We seek, among 16 crystals that contain phosphorus, a crystal whose minimum direct gap equals 1.392 eV to within 0.070 eV, calculating the minimum direct gap of each candidate in turn with SIESTA using revPBE. Previous calculations have established the mean nearest-neighbour distance for each candidate, and the table that follows gathers these results.

```
candidate,mean nearest-neighbour distance (Å)
Ga2InP3 (R3),2.4458
LaCuPCl (R3m),2.3590
BPC2 (Pmm2),1.7243
Ga2AsP (P3m1),2.4456
GaBP2 (P-4m2),2.1419
AlGa2AsP2 (Imm2),2.4309
Al6GaP7 (R3m),2.3969
K3P (P6_3/mmc),3.3563
AlGa5P6 (Cm),2.4054
Ga2InAsP2 (Imm2),2.4841
GaAlP2 (P-4m2),2.3998
AlBP2 (P-4m2),2.1411
Al3As2P (P3m1),2.4471
BP (zinc blende),1.9865
InCuPI (I2_12_12_1),2.5212
ZrP2S6 (Fdd2),2.1143
```

For crystals that contain phosphorus, earlier results show that the mean nearest-neighbour distance and the minimum direct gap mostly move in opposite directions, with a larger mean nearest-neighbour distance usually coinciding with a smaller minimum direct gap, and the search made use of this.

The search starts with BP, for which the calculation gives 3.398 eV. As the result exceeds the target, the search turns to a crystal with a larger mean nearest-neighbour distance, namely InCuPI (2.5212 Å), and obtains 0.359 eV. A straight line through the last two results puts the target at a mean nearest-neighbour distance of about 2.3394 Å. Of the remaining candidates, LaCuPCl comes nearest with 2.3590 Å, and it gives 2.105 eV. Drawing a straight line through the two most recent results places the target at a mean nearest-neighbour distance of roughly 2.4252 Å, which leads to AlGa2AsP2 (2.4309 Å) and a result of 1.421 eV. This value matches the target of 1.392 eV within the tolerance, so this crystal is the one sought.